Here we search among 12 crystals that contain cobalt for one with a net spin moment per atom of 1.782 μB, within 0.060 μB. Each candidate is calculated in turn with PBEsol in VASP 6.6.1.

For each candidate, the volume per atom is available from previous calculations and is listed below.

```
candidate	structure	volume per atom (Å³)
Co7Ag2Sn3	P3m1	13.9
CoNiCu2	P4mm	10.9
ZrCo6NiGe5	P-6m2	12.5
Co4RuMo3	C2	12.5
FeCo2Ni	P4/mmm	10.6
Co4Ni	Immm	10.4
Fe3Co2O5	R-3m	9.4
AlCo2Ru	Heusler	12.0
Co3Ru	R-3m	11.2
La4Mn3CoSi4	Pmm2	19.5
CoPd3	C2/c	13.7
ZnFe2Co4Si	P4/nmm	10.8
```

Within crystals that contain cobalt, earlier results show the volumes per atom and net spin moments per atom mostly moving in opposite directions, with a larger volume per atom usually meaning a smaller net spin moment per atom. This is what guides our choice. For the first candidate, Co3Ru, the calculation gives 1.032 μB. To bring the result up, we choose Co4Ni, whose volume per atom is smaller at 10.4 Å³. The calculation gives 1.406 μB. A linear estimate from the last two results places the target near a volume per atom of 9.6 Å³. The closest remaining candidate is Fe3Co2O5, at 9.4 Å³, which gives 1.768 μB. The value agrees with the target within the tolerance, and the search is complete after three runs.